Control of the strain normal to the plane of HfNi2Si2 (I4/mmm) by biaxial strain in the (001) plane

We determine, with PBE in VASP, the biaxial strain in the (001) plane at which HfNi2Si2 (I4/mmm) attains a strain normal to the plane of 0.8 % to within 0.2 %. Calculations are available only at -1.6, -0.8, +0.8 and +1.6 %.

Starting at +1.6 % gives −1.6 %.

The result so far is too low. Given that a crystal that is stretched in a plane usually gets thinner across it, +0.8 % is run next and yields −0.8 %.

The linear estimate is about −0.80 %. Its nearest available setting, −0.8 %, returns 0.8 %.

This meets the target of 0.8 % within tolerance, ending the search after three runs.